Using VASP and PBE, the ionisation energy is calculated for candidates from a set of 11 single layers, one at a time, until a value within 0.100 eV of 6.330 eV is found. Atomic positions and cell parameters were taken from a preceding PBEsol relaxation.

Values of band gap for all candidates are available from earlier calculations and are given in the table.

| candidate | band gap (eV) |
|---|---|
| BiSbTeSe2 | 0.9 |
| CrSnTe3 | 0.2 |
| SbP | 0.3 |
| NaBiCl4 | 2.9 |
| NbSeSBr2 | 1.5 |
| GeSnSb4Te8 | 0.5 |
| TiSeS | 0.5 |
| In2Cd2O5 | 1.0 |
| Zr2HfSeS5 | 1.0 |
| NbSeSI2 | 1.4 |
| Zr3SeS5 | 1.0 |

Selection rule, valid for single layers: a larger band gap mostly indicates a higher ionisation energy, according to earlier results.

Run 1, CrSnTe3: 4.749 eV. Since the value falls short of the target, the search moves to a larger band gap. NbSeSI2, at 1.4 eV, gives 5.131 eV. To raise the result, NbSeSBr2 is chosen, whose band gap is larger (1.5 eV). Its value is 5.196 eV. Below target. Selecting a larger band gap: NaBiCl4, band gap 2.9 eV, result 7.503 eV. Search terminated without result. From the results so far and the search rule, the sought crystal should have a band gap between 1.5 eV and 2.9 eV. None of the untried candidates falls in this interval. Closest value obtained: 5.196 eV, for NbSeSBr2.